At which strain along [001] under uniaxial stress does HfO2 (P4_2/nmc) reach a density of 10.80 g/cm³, within 0.02 g/cm³? PBEsol calculations in Quantum ESPRESSO 7.5 answer this. The available settings are -2.4, -1.2, 0, +1.2 and +2.4 %, and no others.

The run at +2.4 % comes out at 10.49 g/cm³. Value too low. Since stretching a crystal usually lowers its density, next: 0 %, giving 10.69 g/cm³. The last two runs, joined by a straight line, point to about -1.3 %. At -1.2 %, the closest available, the result is 10.79 g/cm³. The target of 10.80 g/cm³ is met within the tolerance, and the search stops here.